Finding the strain along [0001] under uniaxial stress that gives CoNi4Si10 (R-3m) a target volume per atom

At what strain along [0001] under uniaxial stress does CoNi4Si10 (R-3m) reach a volume per atom of 12.828 Å³, to within 0.010 Å³? Calculations with PBEsol in VASP 6.6.1 can settle this. Only the following settings are available for the runs: -2.25, -1.5, -0.75 and 0 %.

Starting at 0 %, the run gives 12.856 Å³.

The value so far is too high. Since stretching a crystal usually gives it more volume, the next setting to try is -1.5 %, and that gives 12.753 Å³.

A straight line through the last two runs reaches the target at about -0.41 %. The nearest available setting is -0.75 %, which gives 12.804 Å³.

Between -0.75 % and 0 % the result passes through 12.828 Å³, yet both land outside the tolerance. There is no setting in between to try. Of the two, -0.75 % comes closer, giving 12.804 Å³. Interpolating linearly, the target would be reached at roughly -0.40 %.